The task is to find, among 16 crystals of two elements, a crystal whose volume per atom is 8.1 Å³. A deviation of 0.7 Å³ is allowed. The calculations use PBE in the unnamed plane-wave code, one crystal after another.

For every candidate we already know the mean atomic mass. The table gives it.

```
candidate	mean atomic mass (u)
Au3Pt5 (I4/mmm)	196
Si9C (I-4m2)	26
NbS (NiAs type)	62
SiO2 (rutile)	20
FeCu4 (R-3m)	62
NaSb (Fd-3m)	72
Ti3Al8 (C2/m)	33
CoB (Pnma)	35
SnO2 (P3_221)	50
ReB2 (P6_3/mmc)	69
MgIn5 (P-62m)	100
Ta3S2 (Aem2)	121
Nb2O5 (Cmmm)	38
TiSi (Pnma)	38
RuSb2 (Pnnm)	115
Fe4Ni3 (R-3m)	57
```

Earlier results for crystals of two elements show that those with a higher mean atomic mass mostly have a larger volume per atom. We use this to choose the next candidate.

For Fe4Ni3, the first candidate, we get 11.5 Å³.

Too high. We move to a lower mean atomic mass and choose Ti3Al8 (33 u). This gives 16.1 Å³.

For Ti3Al8 the value moved the wrong way. The rule of thumb fails here. The mean atomic mass alone does not decide the result. We continue. We are too high. A crystal with a lower mean atomic mass should help. SiO2 has 20 u and gives 8.0 Å³.

This matches the target of 8.1 Å³, so this crystal is the answer.